Finding the pressure that gives KI (rock salt) a target lattice parameter a

The aim is to find the pressure at which KI (rock salt) has a lattice parameter a of 6.44 Å to within 0.04 Å, using PBE in CP2K. Only 0, 2, 4, 6 and 8 GPa can be used as settings for the runs.

We started at 0 GPa, which gives 7.16 Å. Because pressure usually shortens the lattice parameters, a result that is too high calls for a move towards 2 GPa. That run gives 6.86 Å. Drawing a straight line through the last two results suggests about 4.8 GPa. The nearest setting we can use is 4 GPa, giving 6.67 Å. From the last two runs, a linear estimate gives roughly 6.4 GPa. The run at 6 GPa, the closest available, yields 6.54 Å. Linearly, the target should lie near 7.5 GPa. The closest setting available is 8 GPa, and it gives 6.43 Å. That falls within the tolerance, which ends the search after five runs.

The runs described above are listed below in the order in which they were carried out.

```
pressure (GPa)  a (Å)
0                7.16
2                6.86
4                6.67
6                6.54
8                6.43
```